A formation energy of -2.19 eV/atom, within 0.05 eV/atom, is sought among 11 crystals that contain cadmium. For this purpose, the candidates are calculated individually with the unnamed code at the PBE level.

For all candidates, the mean atomic mass is available beforehand. The values are listed below.

```
candidate,structure,mean atomic mass (u)
SrCd2Sb2,P-3m1,111.19
InCd2AgSe4,Cm,95.42
ZnCd2SnO4,P4mm,59.11
Cd5TeSe3S,Imm2,95.86
MnCdCu4Sn2S8,Amm2,57.21
ZnCd3Se2S2,Pmm2,78.08
MgCdTe2,R3m,97.98
Ti2CdGeO6,R3,37.68
Ba2ZnCdSe2O2,Pm,80.30
HgCdTe2,R3m,142.05
MgCd2CoO4,P3m1,46.51
```

In earlier results for crystals that contain cadmium, the mean atomic mass and the formation energy mostly increase together. This relation, limited to crystals that contain cadmium, served as a guide in the search. The first candidate is MnCdCu4Sn2S8, for which a formation energy of -0.42 eV/atom is obtained. A crystal with a lower mean atomic mass is required because the result lies above the target. Ti2CdGeO6, with a mean atomic mass of 37.68 u, is calculated next and gives -2.22 eV/atom. This is within the tolerance of the target, -2.19 eV/atom, and this crystal is therefore identified as the one sought. The search ended after two runs.